This example asks at which biaxial strain in the (001) plane the volume per atom of ScIn3 (Cu3Au type) equals 22.347 Å³, to within 0.050 Å³. We answer it by calculations in Quantum ESPRESSO 7.5 with PBEsol. Calculations are available only at the following settings: -2, -1, 0, +1 and +2 %.

The first run, at 0 %, gives 22.036 Å³.

The value so far is too low. Since stretching a crystal usually gives it more volume, the next setting should lie on the side this indicates, so we try +2 %. It gives 22.597 Å³.

From a straight line through the two most recent results, the target lies at about +1.1 %. So the next run is at +1 %, the nearest available setting. It gives 22.330 Å³.

That is close enough to 22.347 Å³, and the search stops after three runs.